Calculations with GLLB-SC in GPAW search 11 crystals of 5 elements for a band gap of 1.34 eV, within 0.20 eV, one candidate at a time. All calculations start from structures that PBE had already relaxed.

The following table gives the known mean atomic mass of all candidates.

```
candidate	structure	mean atomic mass (u)
AlGa2InAs2P2	Pm	62
Ge6Sn3Te3SeS5	P31m	79
Be2TlBO3F2	R32	35
Zn2Cd2HgSe3S2	Cm	86
MgZnCd2Te3Se	Pm	97
Mg3ZnSi2Ge2N8	P1	28
TiSi2GeN4O2	P1	26
HfZn4Si2GeN8	P1	43
Si3GeSnPbN8	Pm	42
Y3ZnTlAs2P2	Cmm2	83
ZrHfTiSiO8	I-4m2	39
```

The choice follows a trend from earlier results for crystals of 5 elements: those with a higher mean atomic mass mostly have a smaller band gap. First in line is Ge6Sn3Te3SeS5, with a calculated band gap of 0.82 eV. Since the value is too low, the search moves to AlGa2InAs2P2, whose mean atomic mass is lower at 62 u. Its result is 1.31 eV. The search ends with AlGa2InAs2P2, whose value of 1.31 eV meets the target after two runs.